The aim is to find, among 8 crystals that contain arsenic, a crystal whose effective electron mass is 1.28 mₑ to within 0.01 mₑ. Candidates are calculated one after another using PBE+D3 in Quantum ESPRESSO. The crystal structures had been relaxed beforehand with PBEsol.

The band gap of each candidate is known from earlier calculations and is listed below.

| candidate | structure | band gap (eV) |
|---|---|---|
| Al3In4As4P3 | R3m | 0.5 |
| Li5AsO | F-43m | 0.5 |
| LiAsF6 | R-3 | 5.3 |
| Ga2AsP | P-4m2 | 1.1 |
| Al2AsP | R3m | 1.4 |
| Al2AsP | P-4m2 | 1.2 |
| AlGaAsP | Pmm2 | 1.3 |
| Al3Sb2As | P3m1 | 0.4 |

Among crystals that contain arsenic, a larger band gap has in earlier results mostly gone together with a larger effective electron mass. The search makes use of this tendency. Calculation begins with AlGaAsP, which gives 0.31 mₑ. The last value being too low, LiAsF6 follows, with a larger band gap of 5.3 eV. It returns 1.28 mₑ. This is the crystal that was sought, and the search ends here.